How the shear strain between [100] and [001] controls the mean nearest-neighbour distance of Zn2Fe3Ni5 (P4/mmm)

We want the shear strain between [100] and [001] at which Zn2Fe3Ni5 (P4/mmm) has a mean nearest-neighbour distance of 2.5204 Å, give or take 0.0030 Å. To find it we run MACE-MPA-0 calculations with MACE. Keep in mind, though, that runs are possible at 0, +2.25, +4.5 and +6.75 % and nowhere in between.

The first run is at +4.5 %, and it comes out at 2.4803 Å. That's below the target. Since one run can't tell us the direction, we add a run at 0 %, which gives 2.5191 Å. So 0 % is the setting we were after, with 2.5191 Å against a target of 2.5204 Å. That took two runs.